The question is which pressure brings the density of Ba2ZrTiO6 (P4/mmm) to 6.23 g/cm³, within 0.03 g/cm³. It is answered with PBE in GPAW. Values are available at 0, 4, 8 and 16 GPa. Other settings have no entries.

First run: at 4 GPa, 6.17 g/cm³. The value so far is too low. Since pressure raises the density, the next run uses 16 GPa. It gives 6.55 g/cm³. The target lies between the results at 4 GPa and 16 GPa. So the next run is at 8 GPa, between them. It gives 6.31 g/cm³. The results for 4 GPa and 8 GPa lie on either side of 6.23 g/cm³. No setting lies between them. Neither result is within the tolerance. The best one is 4 GPa, which gives 6.17 g/cm³. A straight line gives about 5.7 GPa for the target.

All runs from this search are listed below in the order they were made.

| pressure (GPa) | density (g/cm³) |
|---|---|
| 4 | 6.17 |
| 16 | 6.55 |
| 8 | 6.31 |